Which crystal to pick among crystals of space group C2/m that contain selenium for a target band gap

Using HSE06 in VASP 6.6.1, the band gap was calculated for one candidate at a time, to find which of 9 crystals of space group C2/m that contain selenium reaches 1.8 eV, within 0.1 eV. Structures were relaxed with PBE first, and the properties were then calculated on those fixed structures with a different method. We already know the mean atomic mass for all candidates, as shown below.

\begin{tabular}{lr}
\hline
candidate & mean atomic mass (u) \\
\hline
Pb5Te4Se & 163 \\
Pb5Te2Se3 & 153 \\
Cs2Ni2PdSe4 & 90 \\
Pb3TeSe2 & 151 \\
Bi8Te3Se3 & 164 \\
MgCdSe2O8 & 35 \\
Sr4ScNbSe8 & 80 \\
Pb3SeS2 & 127 \\
NaCrSe2 & 58 \\
\hline
\end{tabular}

Within crystals of space group C2/m that contain selenium, the mean atomic mass and the band gap have mostly moved in opposite directions in earlier results: a higher mean atomic mass, a smaller band gap. That helps decide where to look.

A first calculation for Pb3SeS2 yields a band gap of 0.9 eV. That is too low, so a crystal with a lower mean atomic mass comes next: Cs2Ni2PdSe4, with a mean atomic mass of 90 u. It gives 1.8 eV. So this is the crystal we were after, and no further candidates need checking.